Among 16 crystals that contain aluminium, the one with a formation energy of −0.46 eV/atom, within 0.04 eV/atom, was sought by calculating one candidate after another with PBEsol in VASP. The table below lists the volume per atom of each candidate, as known from earlier calculations.

```
candidate,structure,volume per atom (Å³)
Al3Ga2InP6,Pm,21.073
Ti2TaAlC2,P6_3/mmc,12.748
Sc2Al2GaN5,Imm2,12.069
ScAlGaN3,Cc,11.868
Sc2AlInN4,Cmmm,10.858
Zr2AlRu3,P-3m1,15.675
La2AlGa3Ni2,Amm2,19.388
Al2Mo,P6/mmm,14.883
BeAlCo2,Heusler,9.960
Al4GaP5,I-4,20.401
Al2InAs3,Cm,24.521
AlWCO,P3m1,11.553
Hf8Al4CN3,P-3m1,15.587
TiAlBi2O6,Fm-3m,11.356
HfAlCo2,P4/mmm,13.203
Al4GaAsP4,Cm,20.865
```

Earlier results for crystals that contain aluminium show that those with a larger volume per atom mostly have a higher formation energy, and this guided the choice of candidates. Starting with Zr2AlRu3, the calculation yields −0.68 eV/atom. The value is too low, which points to a crystal with a larger volume per atom, and La2AlGa3Ni2, whose volume per atom is 19.388 Å³, yields −0.60 eV/atom. Being too low, the result leads to Al4GaAsP4, a candidate with a larger volume per atom of 20.865 Å³. Its calculation gives −0.51 eV/atom. Drawing a straight line through the last two points gives a volume per atom of roughly 21.686 Å³ for the target, and the nearest remaining candidate, Al3Ga2InP6 (21.073 Å³), yields −0.45 eV/atom. This is the crystal the search was looking for, so no further candidates were examined.